# Dependence of the minimum optical phonon frequency of SiSe2 (P3_121) on biaxial strain in the (0001) plane

The question is at which biaxial strain in the (0001) plane the minimum optical phonon frequency of SiSe2 (P3_121) reaches 35.08 cm⁻¹, within 0.50 cm⁻¹. Calculations with PBEsol in GPAW answer it. Calculations are available only at -1, -0.5, 0, +0.5 and +1 %, so the answer must be chosen from these settings.

At 0 %, the starting point, the result is 32.79 cm⁻¹.
The value is too low so far, and the direction of change is not yet known, so -0.5 % is tried next. The result is 34.96 cm⁻¹.
With this result inside the tolerance, the search stops.